Calculations with PET-OMat-S, run in UPET, are used here to find the strain along [001] under uniaxial stress that brings the volume per atom of MnAlGe (P4/nmm) to 14.705 Å³ within 0.010 Å³. Not every setting is open to calculation. Runs can be carried out at -3, -2, -1 and 0 % only.

The search opens at 0 %, with a result of 14.861 Å³.

It is well established that stretching a crystal usually gives it more volume. Given that the current value is too high, -1 % is the natural next choice, and it yields 14.782 Å³.

Drawing a straight line through the last two results points to roughly -2.0 %. The closest setting on offer, -2 %, yields 14.699 Å³.

With that, the target of 14.705 Å³ is met within the tolerance after three runs.